## Which of the crystals of the CsCl type has the Fermi velocity we want

Calculations with OFR2 in VASP, made one candidate at a time, are used to find which of 8 crystals of the CsCl type reaches a Fermi velocity of 3.260 ×10⁵ m/s, within 0.100 ×10⁵ m/s.

The table that follows sets out the mean nearest-neighbour distance for each candidate, taken from earlier calculations.

| candidate | mean nearest-neighbour distance (Å) |
|---|---|
| VCu | 2.53 |
| VRu | 2.58 |
| AlRu | 2.58 |
| AuSn | 3.02 |
| VRh | 2.61 |
| MnNi | 2.50 |
| GaCo | 2.45 |
| CuPd | 2.57 |

Looking at earlier results for crystals of the CsCl type, a larger mean nearest-neighbour distance generally comes with a higher Fermi velocity. This trend, limited to crystals of the CsCl type, shapes the search. For CuPd, the first crystal calculated, the Fermi velocity is 3.144 ×10⁵ m/s. The last result is too low. Going to a larger mean nearest-neighbour distance means VRu, with 2.58 Å, and its result is 3.026 ×10⁵ m/s. Here the rule of thumb fails: the value for VRu moves away from the target, so the mean nearest-neighbour distance cannot be all that matters. The search carries on. To bring the value up, the next choice has a larger mean nearest-neighbour distance: VRh, at 2.61 Å, giving 3.225 ×10⁵ m/s. That settles it: this is the crystal that meets the target of 3.260 ×10⁵ m/s.